This workflow searches 10 crystals that contain silver for one whose density equals 6.18 g/cm³ to within 0.20 g/cm³, calculating candidates one after another with HSE03 in the unnamed code.

The mean atomic mass of every candidate is already known and is listed in the table below.

```
candidate          mean atomic mass (u)
In7Ag (P-6m2)                       114
AgCSN (R3m)                          41
CuAg2C3S3N3 (Cm)                     38
Cu2AgC3S3N3 (Cm)                     34
Al2NiAg (Heusler)                    55
InAg (Pmma)                         111
In3Ag5 (Amm2)                       110
Al8NiAg7 (Pm-3m)                     64
AlAg (CsCl type)                     67
CuAgSn (R-3m)                        97
```

In earlier results for crystals that contain silver, crystals whose mean atomic mass is higher mostly have a density that is higher, which serves as a guide for the selection.

The search starts with Al2NiAg, and the calculation gives 6.56 g/cm³. With the last result too high, CuAg2C3S3N3 is chosen next for its lower mean atomic mass of 38 u. Its calculation gives 2.91 g/cm³. This is too low, so the next candidate should have a higher mean atomic mass. The choice is AgCSN, whose mean atomic mass is 41 u, and it gives 2.91 g/cm³. The search finishes without success after three runs. The computed values, read together with the selection rule, narrow the expected mean atomic mass to the range from 41 u to 55 u, and no candidate that has not yet been run lies within it. The closest of the completed calculations was for Al2NiAg, which gave 6.56 g/cm³.